We ask at which biaxial strain in the (001) plane the volume per atom of NbC (rock salt) reaches 11.516 Å³, within 0.030 Å³. We answer this with r2SCAN calculations in the unnamed code. Calculations are available only at -1.6, -0.8, 0, +0.8 and +1.6 %.

We start at 0 %. This gives 11.253 Å³. The result to date is too low. The next step follows from the fact that stretching a crystal usually gives it more volume. Setting +1.6 % gives 11.531 Å³. With this result inside the tolerance, the search stops.